Using PBE in CP2K, the minimum direct gap is calculated candidate by candidate until one of the 10 crystals that contain aluminium comes within 0.090 eV of 2.315 eV. Each candidate's mean nearest-neighbour distance comes from earlier calculations and is shown in the following table.

| candidate | mean nearest-neighbour distance (Å) |
|---|---|
| ScAlO3 (R3c) | 1.93 |
| Al4SbAsP2 (R3m) | 2.44 |
| Na2ZrAlBO6 (R3m) | 1.79 |
| GaAlN2 (R3m) | 1.92 |
| LiAlS2 (P3m1) | 2.24 |
| YAlSe3 (R-3c) | 2.60 |
| Al2SbAs (C222) | 2.55 |
| AlIn2AsP2 (I-4m2) | 2.52 |
| TaAlPb2O6 (P4/mmm) | 2.12 |
| SrZrAl2O6 (P4/mmm) | 2.00 |

Guided by earlier results for crystals that contain aluminium, the search assumes that a larger mean nearest-neighbour distance mostly means a smaller minimum direct gap.

1. Starting with LiAlS2, the calculation gives 1.418 eV.
2. The result falls short of the target. Moving to a smaller mean nearest-neighbour distance, the next candidate is TaAlPb2O6 (2.12 Å), which gives 1.512 eV.
3. Too low. The search turns to ScAlO3, whose mean nearest-neighbour distance of 1.93 Å is smaller, and finds 4.787 eV.
4. Following a straight line through the previous two results, a mean nearest-neighbour distance of about 2.07 Å should hit the target. The candidate nearest to that is SrZrAl2O6 (2.00 Å), giving 2.316 eV.

This is the crystal that was looked for, so the search ends here.